### Searching crystals of space group Cmcm for a given formation energy

Which of 15 crystals of space group Cmcm has a formation energy of −0.8397 eV/atom, within 0.1000 eV/atom? The formation energy was calculated for one candidate at a time with PBE in SIESTA 5.4.2.

The known mean atomic masses of the candidates are as follows.

| candidate | mean atomic mass (u) |
|---|---|
| Pd3Mo2 | 102.23 |
| YRe2SiC | 100.28 |
| Y3ReO8 | 48.41 |
| ScRe2SiC | 91.49 |
| NaVNiO4 | 28.09 |
| Na3HfF8 | 33.29 |
| CaSi | 34.08 |
| LaRe2SiC | 110.29 |
| LaAu | 167.94 |
| CaFeSO | 36.00 |
| Na2ZnGe | 46.00 |
| Fe2CoRh | 68.38 |
| CsYCdSe3 | 95.19 |
| YSi | 58.50 |
| Ag2SiO3 | 48.64 |

Earlier results for crystals of space group Cmcm show that those with a higher mean atomic mass mostly have a higher formation energy. This tendency guides the choice of the next candidate.

For Fe2CoRh, the first candidate, the calculated formation energy is −0.0597 eV/atom.

The next candidate is CaFeSO, selected for its lower mean atomic mass of 36.00 u, since the previous value was too high. Its result is −1.5787 eV/atom.

Linear estimate from the last two results: a mean atomic mass of about 51.75 u. The closest remaining candidate is Ag2SiO3, at 48.64 u. It gives −1.3091 eV/atom.

The last two results define a straight line. It reaches the target at a mean atomic mass of about 70.65 u. Among those left, YSi is closest, at 58.50 u, and gives −0.8896 eV/atom.

This is the crystal that was looked for, and the search concludes after four runs.